Search among crystals of space group I-4m2 for a target minimum direct gap

Which of 14 crystals of space group I-4m2 has a minimum direct gap of 2.826 eV, within 0.090 eV? To answer this, PBE calculations in CP2K were run for one candidate at a time. The volume per atom of each candidate was known from earlier calculations and is listed below.

| candidate | volume per atom (Å³) |
|---|---|
| Hf2SiSnO8 | 12.05 |
| MgScS2I | 27.64 |
| GaIn2P3 | 24.67 |
| NaAgPdH4 | 11.87 |
| Ga3AsP2 | 21.92 |
| Ti3Pt3SiGe2 | 17.69 |
| LaV2InO8 | 14.23 |
| Al2InSbAs2 | 27.75 |
| TiSnS4 | 24.80 |
| MgZn2S3 | 21.32 |
| Zn3SeS2 | 21.38 |
| MgCd2S3 | 25.53 |
| Ga2InP3 | 22.76 |
| ZrTiGe2O8 | 11.54 |

The choice of candidates followed a trend seen in earlier results for crystals of space group I-4m2: where the volume per atom was larger, the minimum direct gap was mostly smaller.

1. Candidate 1, Al2InSbAs2, gave a minimum direct gap of 0.481 eV.
2. Since the value fell short of the target, NaAgPdH4 was chosen for its smaller volume per atom of 11.87 Å³. Its result was 0.829 eV.
3. Below target, so the search moved to a smaller volume per atom: ZrTiGe2O8 (11.54 Å³) gave 2.789 eV.

This was the crystal sought, and the search for 2.826 eV ended after three runs.